Finding the pressure at which HfN (rock salt) reaches a target linear thermal expansion coefficient at 300 K

Using UPET 0.3.1 at the PET-OMAD-S level, I search for the pressure that brings the linear thermal expansion coefficient at 300 K of HfN (rock salt) to 7.30 ×10⁻⁶/K, with a tolerance of 0.09 ×10⁻⁶/K. The settings available to me were 0, 3, 6 and 12 GPa, and I have no results in between.

My first run, at 0 GPa, gives 5.55 ×10⁻⁶/K. My first result, obtained at one limit of the settings, was below the target. With only one direction left to explore, I ran 3 GPa next and obtained 5.66 ×10⁻⁶/K.

The change was in the right direction yet too small. I move further, to 12 GPa, and obtain 7.32 ×10⁻⁶/K. This is close enough to 7.30 ×10⁻⁶/K to meet the tolerance, and I stopped there.